# Searching crystals that contain selenium for a target minimum direct gap

The task is to find which of 11 crystals that contain selenium has a minimum direct gap of 3.51 eV, within 0.07 eV. The minimum direct gap is calculated for one candidate at a time, with DD-r2SCANH in the unnamed plane-wave code. The structures used here come from an earlier relaxation with r2SCAN. The table below gives the known mean atomic mass of each candidate.

```
candidate   structure  mean atomic mass (u)
ZrSe2           I-42d                  83.1
SnSe2           I-42d                  92.2
BeCd2Se3           Cc                  78.5
Mg4BeSe5          I-4                  50.1
Zn4BeSe5          I-4                  66.5
LiInSeS    I2_12_12_1                  58.2
Ge3Se4O2           P1                  62.9
LiGaSeS    I2_12_12_1                  46.9
GeSe2           I-42d                  76.9
MgSe        rock salt                  51.6
HfSe2           I-42d                 112.1
```

Among crystals that contain selenium, a higher mean atomic mass mostly goes with a smaller minimum direct gap. Earlier results show this. The choice of candidate follows from it.

First candidate: SnSe2. The calculation gives 2.55 eV.

That is too low. The next candidate has a lower mean atomic mass. It is Zn4BeSe5, with a mean atomic mass of 66.5 u. It gives 3.33 eV.

Linear estimate: the target lies at a mean atomic mass of about 60.6 u. Among those left, Ge3Se4O2 is closest, with 62.9 u. It gives 2.78 eV.

Against the rule of thumb, Ge3Se4O2 moved the value away from the target. The mean atomic mass does not settle everything. The search carries on. As the value falls short of the target, the next candidate should have a lower mean atomic mass. This is LiGaSeS, at 46.9 u, which gives 4.36 eV.

Drawn straight through the last two results, the line meets the target near 55.5 u in mean atomic mass. LiInSeS comes nearest of the rest, at 58.2 u. The value is 3.54 eV.

This is the crystal sought. The search is complete.